The search looked for a maximum zone-centre phonon frequency without LO shift of 242.5 cm⁻¹, within 6.0 cm⁻¹, among 12 crystals of the Cu3Au type. Each candidate was calculated in turn in Quantum ESPRESSO at the PBEsol level. The following table lists the mean nearest-neighbour distance of every candidate, as obtained in earlier calculations.

| candidate | mean nearest-neighbour distance (Å) |
|---|---|
| MnPt3 | 2.736 |
| ZrHg3 | 3.086 |
| TaRh3 | 2.720 |
| YPd3 | 2.871 |
| Cu3Pt | 2.589 |
| Ni3Au | 2.573 |
| TaIr3 | 2.745 |
| TaCo3 | 2.538 |
| LiAl3 | 2.827 |
| Ni3Si | 2.447 |
| MnNi3 | 2.478 |
| NaGe3 | 2.989 |

The choice of candidates followed earlier results for crystals of the Cu3Au type, in which a larger mean nearest-neighbour distance mostly came with a lower maximum zone-centre phonon frequency without LO shift.

The first candidate was TaRh3, whose maximum zone-centre phonon frequency without LO shift came out as 230.6 cm⁻¹. A candidate with a smaller mean nearest-neighbour distance was needed because the result was too low. Ni3Au, with 2.573 Å, gave 258.8 cm⁻¹. Drawing a straight line through the previous two results pointed to a mean nearest-neighbour distance of about 2.658 Å. Among those left, Cu3Pt (2.589 Å) was closest. Its result was 243.6 cm⁻¹. With this result the crystal sought was found, and no further candidates were calculated.